At which biaxial strain in the (110) plane does the mean nearest-neighbour distance of Ga2HgSe4 (I-4) reach 2.454 Å, within 0.001 Å? This was determined with PBEsol calculations in GPAW. Runs are restricted to -3, -2, -1 and 0 %.

At 0 %, the initial value is 2.466 Å.

Given that stretching a crystal usually moves its atoms apart, and that the value so far is too high, the next setting is −2 %. It gives 2.455 Å.

The result meets the target of 2.454 Å within the tolerance, which ends the search.